This entry documents a search for the biaxial strain in the (001) plane at which Ni7PtSiGe7 (Cm) attains a volume per atom of 13.533 Å³ (tolerance 0.020 Å³), using PBEsol in the unnamed code. Calculations are available only at the following settings: -1.6, -0.8, 0, +0.8 and +1.6 %.

The run at 0 %, the first of the series, gives 13.357 Å³. As stretching a crystal usually gives it more volume, and the value obtained so far was too low, the search continued with +1.6 %. The result was 13.545 Å³. The search therefore ends, having required two runs in total. Between the calculated points, the value of 13.533 Å³ itself corresponds to approximately +1.498 %.